**The thickness of a film with (11-20) faces required for a given mean nearest-neighbour distance of MoSiC2 (R3m)**

The aim is to establish the thickness of a film with (11-20) faces for which the mean nearest-neighbour distance of MoSiC2 (R3m) lies within 0.0010 Å of 1.8772 Å. To this end, runs at several settings were made with PET-MAD-S 1.6 in UPET. It should be understood that results can be obtained solely at 4.6, 6.2, 7.7 and 9.3 Å.

At 6.2 Å, the starting point, the result is 1.8661 Å. As the result is too low and its dependence on the setting is not yet known, a second run is carried out at 9.3 Å. The value obtained is 1.8829 Å.

The target is bracketed by the runs at 6.2 Å and 9.3 Å. A run at the intermediate setting 7.7 Å yields 1.8774 Å. This result agrees with the target of 1.8772 Å within the tolerance, and the search ends after three runs.